To see at which strain along [001] under uniaxial stress ZrTiN2 (P4/mmm) attains a volume per atom of 11.013 Å³, within 0.007 Å³, we run a sequence of calculations with PBE in GPAW. The calculations are limited to a fixed set of settings, namely -0.5, 0, +0.5 and +1 %, and no values in between are available.

The first calculation is done at 0 %. It gives 10.967 Å³. The value so far is too low. Since stretching a crystal usually gives it more volume, the next setting should lie on the side this indicates, and so we take +1 %, which gives 11.033 Å³.

From a linear estimate based on the last two runs, the target should lie near +0.70 %. The run at +0.5 %, as close as the settings allow, gives 10.999 Å³. No available setting meets the tolerance. The target of 11.013 Å³ lies between the results for the neighbouring settings +0.5 % and +1 %, yet both miss it by too much. The nearest is +0.5 %, with 10.999 Å³, and linear interpolation places the target at roughly +0.71 %.